### Selecting from crystals of 5 elements by density of states near the Fermi level

Exercise: which of 8 crystals of 5 elements has a density of states near the Fermi level of 0.606 states/eV per atom, within 0.009 states/eV per atom? The density of states near the Fermi level is calculated one candidate at a time with LDA in GPAW 26.7.0. For all candidates, the mean atomic mass is available beforehand:

| candidate | structure | mean atomic mass (u) |
|---|---|---|
| LaScTiAlO6 | R3 | 35 |
| Hf2TaNbCN3 | P4mm | 86 |
| HfNbCr2Al2C2 | P3m1 | 57 |
| Ti2MnAl2FePd2 | P-4m2 | 59 |
| TaNbW2CN3 | P4mm | 87 |
| TaNbCr2Al2C2 | P3m1 | 57 |
| NbCr2Al2MoC2 | P3m1 | 46 |
| Ti2MnAl2FePt2 | P-4m2 | 81 |

In earlier results for crystals of 5 elements, crystals with a higher mean atomic mass mostly have a lower density of states near the Fermi level. This rule, which applies to crystals of 5 elements, directs the search.

The first candidate is TaNbW2CN3. Its density of states near the Fermi level comes out as 0.366 states/eV per atom. The result falls short of the target. We therefore choose NbCr2Al2MoC2, whose mean atomic mass is lower (46 u), and obtain 0.611 states/eV per atom. The search therefore ends with this crystal.